Among 12 crystals of space group C2/m, which one has a formation energy of -2.38 eV/atom? The tolerance is 0.10 eV/atom. Candidates are calculated one after another with PBEsol in VASP. Earlier calculations give the mean nearest-neighbour distance for every candidate. The following table lists them.

```
candidate     mean nearest-neighbour distance (Å)
ZrMnAu                                      2.704
BaSn2PbS4                                   2.857
Ni3Ag2Sn2                                   2.548
Ag5BrCl4                                    2.699
LuYO3                                       2.220
NbGaO4                                      1.884
NiCu                                        2.451
WMoO5                                       1.890
YSc4InN6                                    2.225
Ba3Nb4Pb3S16                                2.419
Nb6CN5                                      2.161
Y4BiAsO4                                    2.428
```

The choice of candidates follows a trend seen in earlier results for crystals of space group C2/m. In these, a larger mean nearest-neighbour distance usually comes with a higher formation energy. Candidate one is Ni3Ag2Sn2. Its calculated formation energy is 0.04 eV/atom. The target is lower than this result. A candidate with a smaller mean nearest-neighbour distance is therefore chosen. WMoO5, at 1.890 Å, gives -2.08 eV/atom. The result exceeds the target. So we choose NbGaO4, whose mean nearest-neighbour distance is smaller at 1.884 Å. Its result is -2.45 eV/atom. This is the crystal that was looked for. No further candidates need to be checked.